Point defects in crystals that contain silicon with a given substitution energy

Which of 11 point defects in crystals that contain silicon has a substitution energy of 1.69 eV, within 0.06 eV? The substitution energy is calculated with PBE in GPAW, one candidate at a time.

The table lists the change in volume per atom of every candidate, taken from earlier calculations.

```
candidate	crystal structure	defect	change in volume (%)
SiGe2Sn3	P3m1	Bi-doped, cell of 24 atoms	2.023
AlW2Si3	P4mm	Sn-doped, cell of 24 atoms	2.647
Si5GeN8	I-4	C-doped, cell of 28 atoms	1.159
Si5Ge6Sn	Pm	Ga-doped, cell of 24 atoms	0.677
Pt3SiGe	Cmcm	Sn-doped, cell of 30 atoms	1.258
SiGeN2O	Cm	F-doped, cell of 30 atoms	1.595
Si7Ge	P-4m2	P-doped, −3% biaxial strain in the (001) plane, cell of 32 atoms	-0.335
Si5Ge	P-3m1	Bi-doped, cell of 36 atoms	1.584
Si3Sn	R3	As-doped, cell of 24 atoms	-1.399
Si8Ge3Sn	P3m1	Al-doped, cell of 36 atoms	0.610
Si6GeC	P3m1	As-doped, cell of 32 atoms	0.138
```

In earlier results for point defects in crystals that contain silicon, those whose change in volume per atom is larger mostly have a higher substitution energy. The selection follows this rule, restricted to point defects in crystals that contain silicon. First candidate: As-doped Si6GeC, giving 0.08 eV. Below target, so a larger change in volume per atom is needed. Bi-doped SiGe2Sn3, at 2.023 %, gives 0.66 eV. This is too low, so a crystal with a larger change in volume per atom is next: Sn-doped AlW2Si3, with 2.647 %. It gives 1.67 eV. With this result the crystal meets the target of 1.69 eV, after three runs in all.